Which of 9 crystals of three elements has a maximum zone-centre phonon frequency without LO shift of 725.16 cm⁻¹, within 20.00 cm⁻¹? The maximum zone-centre phonon frequency without LO shift is calculated with LDA in CP2K, one candidate at a time. The bulk modulus of each candidate is known from earlier calculations and is listed below.

| candidate | structure | bulk modulus (GPa) |
|---|---|---|
| Si5Ge4C | Imm2 | 98.8 |
| HgCdTe2 | P3m1 | 45.3 |
| GeSnS2 | P4/mmm | 69.5 |
| Zn2TeSe | I-42d | 62.6 |
| As2Te2S | R-3m | 42.0 |
| Al3CoCu | P3m1 | 140.1 |
| Cr3GaP | Pm-3m | 117.3 |
| Sc2AlN3 | I-4m2 | 168.9 |
| Al3P2N | P3m1 | 104.6 |

For crystals of three elements, earlier results indicate that a higher bulk modulus mostly goes with a higher maximum zone-centre phonon frequency without LO shift. The search uses this relation.

1. We start with Zn2TeSe, which gives 225.00 cm⁻¹.
2. Since the value falls short of the target, we turn to a crystal with a higher bulk modulus, Al3CoCu (140.1 GPa). Its result is 387.96 cm⁻¹.
3. This is too low, so a crystal with a higher bulk modulus is taken next: Sc2AlN3, with 168.9 GPa. It gives 714.99 cm⁻¹.

Since this value is within the tolerance of the target, the crystal is the one sought, found after three runs.